Screening of films with (110) faces for a target electron affinity

This search looked for a crystal among 10 films with (110) faces with an electron affinity of 1.0 eV, within 0.1 eV. The electron affinity was computed one candidate at a time, with r2SCAN in the unnamed code.

The table below lists the band gap of each candidate, taken from earlier calculations.

```
candidate,crystal structure,film,band gap (eV)
AlGaInP3(110),C222_1,5.3 Å,1.265
MgZn4O5(110),I4/mmm,8.5 Å,1.700
Mg2As2O7(110),C2/m,5.2 Å,4.241
PaYO4(110),I4_1/amd,7.5 Å,3.318
K2SiF6(110),Fm-3m,11.4 Å,7.954
PdAsSe(110),P2_13,4.3 Å,0.184
LiH(110),rock salt,14.2 Å,3.631
Si2N2O(110),Cmc2_1,4.7 Å,3.967
KCl(110),rock salt,15.8 Å,5.160
SrF2(110),fluorite,8.2 Å,6.372
```

Earlier results showed a trend for films with (110) faces: those with a larger band gap mostly had a smaller electron affinity. This guided which candidate was tried.

The first calculation was for SrF2(110), and the result was 0.6 eV. The value was too low. The next candidate therefore had a smaller band gap: KCl(110), with 5.160 eV, which gave 0.9 eV. The result for KCl(110) was 0.9 eV, which met the target of 1.0 eV. The search took two runs.